Among 14 crystals of three elements, one with a maximum zone-centre phonon frequency without LO shift of 916.4 cm⁻¹, within 50.0 cm⁻¹, was sought. Candidates were calculated one after another with PBE+D3(BJ) in Quantum ESPRESSO 7.5.

The table below records the mean nearest-neighbour distance of each candidate, taken from earlier calculations.

```
candidate         structure  mean nearest-neighbour distance (Å)
Mg2ZnCl6               C2/m                                 2.48
GeSiC2                P-6m2                                 1.82
Cd2AsBr                P3m1                                 2.65
RbCdBr3    cubic perovskite                                 2.98
B2PN                  P-6m2                                 1.68
CaH2O2                P-3m1                                 1.26
In2SeS                P-3m1                                 2.60
Al2PBr                  R3m                                 2.49
ZnCd2Cl6              P-3m1                                 2.60
CsClO4                F-43m                                 1.78
Al2TeSe                 R3m                                 2.55
Au2ICl                 P4mm                                 2.82
Li5PH2               P4/mmm                                 2.02
Al4SeS3                P3m1                                 2.35
```

Among crystals of three elements, a larger mean nearest-neighbour distance had mostly gone with a lower maximum zone-centre phonon frequency without LO shift in earlier results. The search used this as a guide, within crystals of three elements only.

The first candidate was Cd2AsBr, with a calculated maximum zone-centre phonon frequency without LO shift of 196.2 cm⁻¹. Below target, so the search moved to a smaller mean nearest-neighbour distance: Mg2ZnCl6 (2.48 Å) gave 366.0 cm⁻¹. Linear estimate of the mean nearest-neighbour distance at the target: about 1.93 Å. Nearest remaining candidate: Li5PH2 (2.02 Å). Result: 923.2 cm⁻¹. The match was found here, after three runs.